Finding the pressure at which Ga4InP5 (R3m) reaches a target lattice parameter a

To find the pressure that brings the lattice parameter a of Ga4InP5 (R3m) to 3.905 Å (tolerance 0.001 Å), we ran a series of CHGNet 0.3.0 calculations in the chgnet package. Only the settings 0, 0.5, 1 and 1.5 GPa are accessible in the present set of runs.

Starting from 0 GPa, we obtain 3.925 Å.

At this stage the result was too high. It is known that pressure usually shortens the lattice parameters, so 1 GPa was chosen next, giving 3.912 Å.

A straight line through the last two runs reaches the target at about 1.54 GPa. The nearest available setting, 1.5 GPa, gives 3.905 Å.

Since this result is within the tolerance, no further runs were needed. In total, the search took three runs.

The runs described above are listed below in the order in which they were performed.

| pressure (GPa) | a (Å) |
|---|---|
| 0 | 3.925 |
| 1 | 3.912 |
| 1.5 | 3.905 |